The aim is to find, among 9 crystals that contain gallium, one whose effective electron mass is 0.192 mₑ within 0.020 mₑ. Candidates are done one at a time, with r2SCAN in GPAW. The geometries come from an earlier relaxation with PBE+D3(BJ). The candidates and their minimum direct gaps from earlier calculations are listed in the table.

```
candidate          minimum direct gap (eV)
Ga4In4Se7S (P3m1)                    0.888
Ga3InS4 (P3m1)                       1.735
Al3Ga5Se8 (P3m1)                     1.760
LaGaTe3 (P3m1)                       0.502
Ga2In2Se3S (P3m1)                    1.007
Al3Ga5S8 (P3m1)                      2.532
Ga3InSe4 (P3m1)                      1.069
Ga4SeS3 (P3m1)                       1.888
Ga2SeS (P6_3mc)                      1.683
```

Earlier results on crystals that contain gallium give a trend. Where the minimum direct gap is larger, the effective electron mass is mostly larger. The choice of candidate follows it.

The first calculation, for Ga4In4Se7S, gives 0.122 mₑ.

The value is too low. So the next pick is Ga3InSe4, whose minimum direct gap is larger, at 1.069 eV. It gives 0.126 mₑ.

This is below the target. A candidate with a larger minimum direct gap is needed, and Ga2SeS (1.683 eV) is chosen. It gives 0.444 mₑ.

The expected range for the minimum direct gap is 1.069 eV to 1.683 eV. It follows from the results so far and the rule that guided the search. No untried candidate lies inside it. The closest result was Ga3InSe4's, at 0.126 mₑ. The search ends here.